Finding the share of S replaced by Te at which PbS (rock salt) reaches a target bulk modulus

Which share of S replaced by Te gives PbS (rock salt) a bulk modulus of 43.92 GPa, within 0.70 GPa? Runs with PBE in VASP 6.6.1 are carried out until this is settled. The setup permits calculations at 0, 25, 50, 75 and 100 %, and no other values can be chosen.

A first calculation is made at 75 %. The result is 41.10 GPa.
The value is below the target, and one run alone does not indicate the direction of change. A second run at 50 % gives 43.89 GPa.
Since this is within the tolerance, the search is complete.